### Share of Ni replaced by Co as a handle on the formation energy of GdNi5 (P6/mmm)

Which share of Ni replaced by Co gives GdNi5 (P6/mmm) a formation energy of −0.2525 eV/atom, within 0.0100 eV/atom? Calculations with PBEsol in the unnamed plane-wave code will tell us. Before guessing, remember that the setting can only be 0, 20, 60, 80 and 100 %, because those are the runs we are able to do.

Our first run is at 80 %, and it returns −0.1038 eV/atom.

Too high, then. With a single point there's no telling which direction helps, so we try 20 % and get −0.2498 eV/atom. That is within the tolerance, so we stop.